## Finding a crystal with a given effective hole mass among sheets that contain zirconium

The question is this. Which of 12 sheets that contain zirconium has an effective hole mass of 0.52 mₑ, within 0.01 mₑ? The effective hole mass is calculated for one candidate at a time, with r2SCAN+D3(BJ) in VASP 6.6.1. The table below gives the minimum direct gap of each candidate, taken from earlier calculations.

```
candidate           form  minimum direct gap (eV)
ZrSeS           5 layers                    1.376
ZrHf2Se6    single layer                    0.989
ZrBrN           3 layers                    2.227
ZrSn3Se8        2 layers                    0.600
ZrHfS4          2 layers                    1.473
ZrNCl           2 layers                    2.464
ZrSn2S6     single layer                    1.775
ZrHf2TiS8       2 layers                    0.950
Zr2Se3S     single layer                    0.964
ZrHf2Te2S4      2 layers                    1.206
ZrHfSn2S8       2 layers                    1.848
ZrHf3Se3S5      2 layers                    1.099
```

We draw on earlier results for sheets that contain zirconium. In these, a larger minimum direct gap usually comes with a larger effective hole mass. The search is guided accordingly.

The starting candidate is ZrHf2TiS8. The value obtained is 0.25 mₑ.

The value is too low. A larger minimum direct gap is called for, so ZrSeS comes next (1.376 eV). The result is 0.25 mₑ.

Too low. We move to a larger minimum direct gap and select ZrHfSn2S8, with 1.848 eV. There the value is 0.43 mₑ.

A straight line through the two latest results suggests a minimum direct gap of about 2.084 eV. Since ZrBrN lies nearest, at 2.227 eV, it is calculated next. The value is 0.53 mₑ.

This crystal meets the requirement, and the search ends.